The aim of this search is to find the strain along [110] under uniaxial stress at which the volume per atom of HfZnCu2S4 (I-4) reaches 19.32 Å³, within 0.01 Å³. Each run is a PBEsol calculation in VASP. Only the settings -1, 0, +1 and +2 % can be computed.

The search starts at -1 %, where the result is 19.19 Å³.

A result that is too low can be corrected with a known relation, namely that stretching a crystal usually gives it more volume. Following it, the search continues at 0 %, which gives 19.24 Å³.

The last two results define a straight line that reaches the target at about +1.6 %. Since the closest setting available is +2 %, the next run uses it and gives 19.33 Å³.

With this result inside the tolerance, the workflow stops, having used three runs in total.